This memo sets out a search among 12 films that contain silicon for an electron affinity of 5.5 eV within 0.1 eV, calculating one candidate at a time with PBE in GPAW. All structures were first relaxed at the r2SCAN level.

Earlier calculations give the following values of band gap for the candidates.

```
candidate,crystal structure,film,band gap (eV)
CdSiBi2(110),I-42d,4.6 Å,0.422
SiGeSnN4(010),P2_1/m,4.7 Å,0.160
ZnSiP2(110),I-42d,5.7 Å,0.330
SnSiO4(010),Cmmm,12.9 Å,1.547
Si2Ge(010),Imm2,"11.7 Å, H-capped",1.039
SiGeO4(100),P2_1,13.0 Å,1.377
Si3Sn(110),C2/m,"11.6 Å, H-capped",1.235
Si3Ge(11-20),R3m,"3.9 Å, H-capped",2.133
HfSiC2(11-20),R3m,9.8 Å,0.800
SiGe3(11-20),R3m,"6.0 Å, H-capped",1.555
SiGe(11-20),P-6m2,"7.8 Å, H-capped",1.503
K2SiF6(110),Fm-3m,8.6 Å,6.754
```

For films that contain silicon, previous results indicate that the electron affinity is mostly smaller where the band gap is larger. The choice of the next candidate follows this trend.

Starting with Si3Sn(110), the electron affinity comes out at 3.5 eV.

The value falls short of the target. We therefore moved to SiGeSnN4(010), whose band gap is smaller at 0.160 eV, and obtained 5.5 eV.

That identifies the crystal sought. The search is complete after two runs.